The task: find the pressure at which Te3O4 (Pmmm) has a lattice parameter a of 5.345 Å, to within 0.007 Å. Each run is a PBE+D3(BJ) calculation in VASP. The choice is limited to 0, 2, 4, 6 and 8 GPa, the only settings at which runs can be made.

At 6 GPa, the first result is 5.366 Å. The value is too high. Since pressure usually shortens the lattice parameters, the next setting to try is 8 GPa, which gives 5.333 Å. The target of 5.345 Å lies between the results for 6 GPa and 8 GPa, yet both miss the tolerance. We therefore report 8 GPa, the closer one, with 5.333 Å. Drawing a line between the two results, we would reach the target near 7.3 GPa.